The task was to set the biaxial strain in the (0001) plane so that TiGeO4 (P312) had a strain normal to the plane of 0.17 %, within 0.03 %. Calculations with SevenNet-l3i5 in SevenNet answered it. Runs were possible only at -1, -0.5, +0.5 and +1 %.

The first run was at −1 %. It gave 0.35 %. So far the result was too high. It is known that a crystal that is stretched in a plane usually gets thinner across it. That pointed to +0.5 % as the next setting. The run gave −0.17 %. Fitting a straight line to the last two points gave about −0.48 %. At −0.5 %, the nearest available setting, the value was 0.17 %. With 0.17 % at −0.5 %, the target was met. In total we made three runs.